Pressure required for a given lattice parameter c of MgSn5O6 (P4mm)

Problem: find the pressure at which the lattice parameter c of MgSn5O6 (P4mm) reaches 12.99 Å within 0.09 Å. The lattice parameter c is calculated with PET-MAD-S 1.6+D3(BJ) in UPET 0.3.1. Calculations are available only at the following settings: 0, 3, 4.5 and 6 GPa.

At 0 GPa the calculation yields 14.57 Å. It is known that pressure usually shortens the lattice parameters. With the present value too high, the next run uses 3 GPa and gives 13.48 Å. A straight line through the two most recent runs puts the target at roughly 4.3 GPa. The next run uses 4.5 GPa, the closest possible setting, and yields 12.99 Å. The deviation from 12.99 Å is within the tolerance. The search is complete after three runs.